Using PET-OMat-S in UPET 0.3.1, we search for the biaxial strain in the (0001) plane at which the minimum optical phonon frequency of MgGeN2 (R3m) equals 160.3 cm⁻¹, give or take 0.9 cm⁻¹. Since calculations could be done at -0.75, 0, +0.75 and +1.5 % only, the question must be answered among these values.

The first run, at 0 %, gives 145.6 cm⁻¹.
The value is below the target. With only one point we cannot tell the direction, so we try -0.75 % as well, which gives 141.3 cm⁻¹.
The last step went the wrong way, so the next run is at +0.75 %, on the other side. It gives 154.2 cm⁻¹.
From a straight line through the two latest points, the target should lie at roughly +1.46 %. A run at +1.5 %, the nearest setting to this, yields 160.0 cm⁻¹.
The result is therefore acceptable and no further runs are needed.

Here, in the order they were made, are all the runs discussed above.

```
strain (%)  min. optical phonon at Γ (cm⁻¹)
0                                     145.6
-0.75                                 141.3
0.75                                  154.2
1.5                                   160.0
```